### Finding a desired maximum zone-centre phonon frequency without LO shift among crystals of four elements

The goal is a maximum zone-centre phonon frequency without LO shift of 413 cm⁻¹, within 20 cm⁻¹. We test 14 crystals of four elements one by one, using MACE-MPA-0 in MACE 0.3.16.

Known values of volume per atom from earlier calculations:

| candidate | structure | volume per atom (Å³) |
|---|---|---|
| Zr2Hf4NbN7 | C2/m | 11.8 |
| EuZn2AsP | P3m1 | 20.9 |
| Cs2Sr8Si3S5 | Fmm2 | 32.4 |
| Mg2InCuS4 | I-42m | 22.6 |
| Ca2TiRuO6 | I4/m | 11.7 |
| Al3CoNiRu | P4mm | 12.5 |
| LiSnNO | Pca2_1 | 13.5 |
| NbFeCoSi | F-43m | 12.1 |
| Zr3Ti3WN7 | Cm | 10.9 |
| CsCaIBr2 | Pmma | 41.6 |
| SrZrAl4Pd4 | P4mm | 18.7 |
| GaAuTeSe | P4/mmm | 23.2 |
| Sb4TeSeO4 | C2/m | 18.5 |
| NaLuBiI | P4/mmm | 31.6 |

The choice follows a trend from earlier results for crystals of four elements: where the volume per atom is larger, the maximum zone-centre phonon frequency without LO shift is mostly lower.

First, CsCaIBr2: the maximum zone-centre phonon frequency without LO shift is 183 cm⁻¹. Below the target, the search moves to a smaller volume per atom and takes NaLuBiI (31.6 Å³). This gives 164 cm⁻¹. Against expectation, NaLuBiI moved the result away from the target. Volume per atom is only part of the picture. The search continues. Since the value is too low, we try SrZrAl4Pd4. Its volume per atom of 18.7 Å³ is smaller. The result is 361 cm⁻¹. A straight line through the last two results puts the target at a volume per atom of about 15.3 Å³. Of the remaining candidates, LiSnNO comes nearest, at 13.5 Å³. It gives 649 cm⁻¹. The last two results suggest, by a linear estimate, a volume per atom of about 17.8 Å³. Sb4TeSeO4 is closest among those left, at 18.5 Å³. It yields 423 cm⁻¹. With 423 cm⁻¹, Sb4TeSeO4 meets the target.